Goal: find the biaxial strain in the (001) plane at which the band gap of ZnO (P4_2/mnm) reaches 0.623 eV, within 0.009 eV. Calculations with PBEsol in VASP 6.6.1. The available settings are 0, +1, +2 and +3 %, and no others can be run.

The starting run, at 0 %, yields 0.685 eV. Run one sat at the edge of the available settings and came out too high. With one side left to search, +1 % is next. Result: 0.640 eV.

Continuing past the last setting, +2 % gives 0.596 eV. +1 % and +2 % are adjacent settings whose results enclose 0.623 eV. Neither is within tolerance, so the search stops without a match. +1 % is nearer, at 0.640 eV. By linear interpolation the target would be reached at about +1.4 %.